The question here is at which strain along [1-100] under uniaxial stress the density of V2Cu3Sb4 (P6_3/mmc) reaches 7.889 g/cm³, within 0.004 g/cm³. We answer it with r2SCAN calculations in VASP 6.6.1. Runs can be done at -2.25, -1.5, -0.75 and 0 %, but not at any setting in between or beyond.

A first calculation at 0 % yields 7.833 g/cm³.
Physics helps here: stretching a crystal usually lowers its density. As the current value is too low, we move to -1.5 %. The result is 7.888 g/cm³.
This lies within the tolerance, and we stop here after two runs.